Among 9 tantalum-doped crystals, I want one whose change in volume per atom is 1.7 %, within 0.1 %. I run r2SCAN in VASP 6.6.1, one candidate after another.

From previous calculations, the candidates have the following distances to the site's neighbours:

| candidate | crystal structure | defect | mean distance to neighbours (Å) |
|---|---|---|---|
| Hf4CN3 | Pm-3m | Ta-doped, cell of 32 atoms | 2.27 |
| Zr5Ga2C3 | R-3m | Ta-doped, cell of 30 atoms | 2.32 |
| Zr3HfN4 | Pm-3m | Ta-doped, cell of 32 atoms | 2.31 |
| ZnS | P6_3mc | Ta-doped, cell of 36 atoms | 2.39 |
| VC | rock salt | Ta-doped, cell of 32 atoms | 2.14 |
| YVO4 | I4_1/amd | Ta-doped, cell of 36 atoms | 1.84 |
| HfSnO4 | Pmn2_1 | Ta-doped, cell of 24 atoms | 2.02 |
| Nb3Pt | Pm-3n | Ta-doped, cell of 32 atoms | 3.00 |
| CaRh2 | cubic Laves | Ta-doped, cell of 24 atoms | 3.05 |

Among tantalum-doped crystals, a larger distance to the site's neighbours has mostly gone with a smaller change in volume per atom in earlier results. This guides my choice.

I start with Ta-doped Zr5Ga2C3. Its change in volume per atom comes out at -1.3 %.

Below target. The next choice is Ta-doped YVO4, with a smaller distance to the site's neighbours of 1.84 Å, giving 1.7 %.

The search ends with Ta-doped YVO4: 1.7 %.